The aim is to find the biaxial strain in the (001) plane at which the mean nearest-neighbour distance of Zr5Te4 (I4/m) reaches 2.934 Å, within 0.003 Å. Calculations with PBEsol in SIESTA 5.4.2 are used. Runs can be made at -4.5, -3, -1.5 and 0 % and at no other settings.

The first run, at -1.5 %, gives 2.929 Å. The result so far is too low. The search continues on the side indicated by the fact that stretching a crystal usually moves its atoms apart, with 0 % giving 2.943 Å. The target of 2.934 Å lies between the results for -1.5 % and 0 %, which are neighbouring settings, yet neither result is within tolerance. The search ends without a match. The nearest result, 2.929 Å, comes from -1.5 %. Linear interpolation places the target at about -1.0 %.